### Identifying, among crystals that contain selenium, a crystal with a specified Debye temperature

Among 13 crystals that contain selenium, a crystal is sought with a Debye temperature of 166 K, within a tolerance of 9 K. The Debye temperature of each candidate is calculated in turn with PET-OMAD-S, using UPET. The mean atomic mass of each candidate, already known, is listed in the following table.

| candidate | mean atomic mass (u) |
|---|---|
| Zn5CdTe2Se3S (Cm) | 80.3 |
| Pb3TeSe2 (P-3m1) | 151.2 |
| Sc4Se3S (Pm-3m) | 56.1 |
| ZnHg5SeS5 (P2) | 109.0 |
| SnPb4Te4Se (R3m) | 153.7 |
| ZnCu2GeSe4 (I-42m) | 72.6 |
| In2CdSe4 (I-4) | 94.0 |
| GaCd2AgSe4 (I-42m) | 89.8 |
| ZrSiSe (P4/nmm) | 66.1 |
| PdBiSe (P2_13) | 131.5 |
| CdPb2Se3 (P-3m1) | 127.3 |
| Sc2SeS (P4/mmm) | 50.2 |
| In4Se3 (R-3m) | 99.5 |

The choice is guided by a trend in earlier results for crystals that contain selenium: those with a higher mean atomic mass mostly show a lower Debye temperature.

For In4Se3, the first candidate, the calculation yields 185 K. To lower the result, the search moves to a higher mean atomic mass, selecting ZnHg5SeS5 (109.0 u). The value obtained is 176 K. A straight line through the last two results places the target at a mean atomic mass of about 119.6 u. Of the remaining candidates, CdPb2Se3 comes closest, with 127.3 u, and gives 180 K. The outcome for CdPb2Se3 runs against the guiding tendency and takes the value further from the target. The mean atomic mass is therefore an imperfect guide, and the search goes on. Since the value exceeds the target, the next candidate should have a higher mean atomic mass. The choice falls on PdBiSe (131.5 u), which gives 209 K. Against the expected tendency, PdBiSe lies further from the target than before. The mean atomic mass evidently does not determine the outcome on its own, and the search proceeds. Since the value exceeds the target, the next candidate should have a higher mean atomic mass. The choice falls on Pb3TeSe2 (151.2 u), which gives 181 K. Since the value exceeds the target, the next candidate should have a higher mean atomic mass. The choice falls on SnPb4Te4Se (153.7 u), which gives 167 K. Accordingly, this is the crystal that was looked for, and no further candidates need be examined.